Calculations with SevenNet-l3i5 in SevenNet were made for one candidate after another, to find among 14 crystals of two elements one with a Young's modulus of 59.90 GPa within 10.00 GPa.

The volume per atom of each candidate was known from earlier calculations and is listed in the table below.

| candidate | volume per atom (Å³) |
|---|---|
| Re2W3 (R-3m) | 15.709 |
| CdP4 (P2_1/c) | 21.018 |
| Co6Cu (R-3m) | 11.065 |
| RhRu3 (Pmmn) | 13.950 |
| SnO2 (P3_221) | 18.015 |
| FeSi2 (P4/mmm) | 12.540 |
| BaCa5 (C2/m) | 45.305 |
| MnAg3 (Cu3Au type) | 17.281 |
| IrRu (P-3m1) | 14.220 |
| Sc3Tl (Cu3Au type) | 23.160 |
| NiIr (P4/mmm) | 12.686 |
| Ta3Nb (Cmmm) | 18.357 |
| Ru3Sb (Cu3Au type) | 15.209 |
| ScCd (CsCl type) | 22.320 |

In earlier results for crystals of two elements, those with a larger volume per atom had mostly shown a lower Young's modulus. The candidates were selected on this basis.

The search started with BaCa5, for which the result was 16.73 GPa. The value lay below the target. Sc3Tl, with a smaller volume per atom of 23.160 Å³, was calculated next and gave 53.65 GPa. The result matched the target of 59.90 GPa within the tolerance, so this crystal was the one sought.